**Biaxial strain in the (0001) plane as a means of setting the in-plane stress of GaInSeS (P3m1)**

The question addressed here is what biaxial strain in the (0001) plane gives GaInSeS (P3m1) an in-plane stress of −2.6 GPa, within 0.2 GPa. It is answered by a sequence of PBE+D3(BJ) calculations in Quantum ESPRESSO. Calculations are available only at the following settings: -2.4, -1.2, +1.2 and +2.4 %.

The initial setting is +1.2 %, and the corresponding result is 1.1 GPa.

So far the result is too high. It is known that more stretching needs more tensile stress. The search therefore moves to −2.4 %, which yields −2.6 GPa. This is close enough to the target of −2.6 GPa to satisfy the tolerance. The search therefore ends, having required two runs.